At which biaxial strain in the (0001) plane does the maximum zone-centre phonon frequency without LO shift of GaIn3Se4 (P3m1) reach 255.4 cm⁻¹, within 0.9 cm⁻¹? We answer this with PET-OMat-S+D3(BJ) calculations in UPET 0.3.1. Only the settings -3, -2, -1 and 0 % are available for runs.

We start at -3 % and obtain 268.1 cm⁻¹. An extreme setting gives the first value, and that value is too high. The search therefore continues on the one remaining side with -1 %, which returns 257.5 cm⁻¹. Continuing in the same direction, we run at 0 %, which returns 253.2 cm⁻¹. The target of 255.4 cm⁻¹ lies between the results for -1 % and 0 %, which are neighbouring settings, but neither result falls within the tolerance. The closest is -1 %, with 257.5 cm⁻¹. A straight line between the two results reaches the target at about -0.5 %.

The table below lists all runs described above in the order in which they were made.

```
strain (%)	max. phonon at Γ, no LO shift (cm⁻¹)
-3	268.1
-1	257.5
0	253.2
```